The question is at which share of Pb replaced by Ca the maximum zone-centre vibration frequency of PbI2 (CdI2 type) reaches 213 cm⁻¹, within 1 cm⁻¹, and PBE+D3(BJ) calculations in the unnamed code are used to find it. Keep in mind that the available settings are limited to 0, 25, 50, 75 and 100 %.

The first run, at 100 %, gives 215 cm⁻¹. The first run used the setting at the very end of the range, and its result was too high, so the search continued with the settings on the only side left, beginning with 75 %. It gave 210 cm⁻¹. Both 75 % and 100 % were run, and the target of 213 cm⁻¹ sits between their results, but neither is close enough to count. Of the two, 100 % is closer at 215 cm⁻¹. Drawing a straight line between the two results gives an estimate of about 90 %.